Using PBE in VASP, the effective electron mass was calculated for one candidate at a time, to find which of 10 crystals of space group P-43m reaches 0.42 mₑ, within 0.03 mₑ. Previous calculations already provide the band gap for all candidates. They are collected in the table.

| candidate | band gap (eV) |
|---|---|
| MgZn3O4 | 1.27 |
| NbAg3Se4 | 1.38 |
| SrLi3GaTe4 | 0.70 |
| Na5Li3O4 | 2.61 |
| Cd4Te3S | 0.50 |
| ZnCd3S4 | 1.20 |
| ZnCd3Se4 | 0.60 |
| GeC7 | 2.41 |
| ZnCd3Te4 | 0.65 |
| Hf4SiGe3O16 | 4.48 |

Earlier data on crystals of space group P-43m point the way here. Those with a larger band gap mostly show a larger effective electron mass. The first candidate is MgZn3O4, whose effective electron mass comes out at 0.20 mₑ. Below the target, so the search turns to a larger band gap. For GeC7, with a band gap of 2.41 eV, the result is 0.43 mₑ. That settles it. This crystal is the one looked for, after two runs in total.